We ask at which biaxial strain in the (010) plane the mean nearest-neighbour distance of ZrTiO4 (C2/m) reaches 1.9122 Å within 0.0002 Å, and answer this with PBEsol calculations in VASP. We compute this quantity only at -0.75, 0, +0.75 and +1.5 %.

At 0 %, the calculation yields 1.9100 Å.

So far the value is too low. The known trend that stretching a crystal usually moves its atoms apart points toward +0.75 %, and the run there produces 1.9116 Å.

Since the step points in the right direction but is too small, the next run is at +1.5 %. It yields 1.9121 Å.

The result meets the tolerance, and no further runs are needed.

The complete set of runs, in the order we ran them, is as follows.

| strain (%) | mean nearest-neighbour distance (Å) |
|---|---|
| 0 | 1.9100 |
| 0.75 | 1.9116 |
| 1.5 | 1.9121 |